Finding a crystal with a set effective hole mass among crystals of space group Pmm2

This search covers 8 crystals of space group Pmm2. The target is an effective hole mass of 1.387 mₑ, with a tolerance of 0.020 mₑ, and I calculate the candidates singly with PBE in the unnamed code.

Before choosing, I collected the minimum direct gap of each candidate from earlier calculations, as shown in the following table.

| candidate | minimum direct gap (eV) |
|---|---|
| Al4SbAs2P | 0.8 |
| MgZn2Se3 | 1.5 |
| ZnCdSeS | 0.9 |
| Sc3InN4 | 1.4 |
| Zr3HfS8 | 1.0 |
| Si3SnO8 | 3.1 |
| ZrSnPb2O6 | 2.2 |
| Hf3TiS8 | 1.1 |

To choose the next candidate, I relied on earlier results for crystals of space group Pmm2: in these, a larger minimum direct gap mostly comes with a larger effective hole mass. I started with Al4SbAs2P. Its effective hole mass comes out as 0.356 mₑ. The value is too low. So the next pick is Si3SnO8, whose minimum direct gap is larger, at 3.1 eV. It gives 1.391 mₑ. This crystal is the one that matches the target of 1.387 mₑ, so the search is complete.